# Finding the share of As replaced by P that gives AlGaIn2As4 (P-42m) a chosen lattice parameter a

At which share of As replaced by P does the lattice parameter a of AlGaIn2As4 (P-42m) reach 5.86 Å, within 0.01 Å? Calculations with PBEsol in VASP 6.6.1 answer this. The choice is limited to 0, 25, 50, 75 and 100 %, since these are the only settings at which runs can be made.

The first run, at 75 %, gives 5.71 Å. This lies below the target. To see which way the value moves, a second run is made at 100 %, which gives 5.65 Å.

Going in the other direction, the next run at 50 % gives 5.76 Å. Drawing a straight line through the two latest points puts the target at roughly 5 %. At 0 %, the nearest available setting, the result is 5.87 Å. The target, 5.86 Å, is reached within the tolerance, so the search ends.